The aim was to find the strain along [001] under uniaxial stress at which Tl3SeO4F (I4/mcm) has a minimum direct gap of 3.23 eV, to within 0.01 eV, using r2SCAN calculations in VASP 6.6.1. Calculations are available only at -1.2, 0, +1.2 and +2.4 %, so the answer is limited to these settings.

At 0 %, the starting point, the result is 3.34 eV. Since the value is too high and one run cannot tell which way to go, we checked +1.2 % as well and found 3.28 eV. A linear estimate from the last two runs points to about +2.2 %. We used +2.4 %, as near to this as possible, and found 3.23 eV. That settles it: +2.4 % gives 3.23 eV, which meets the target.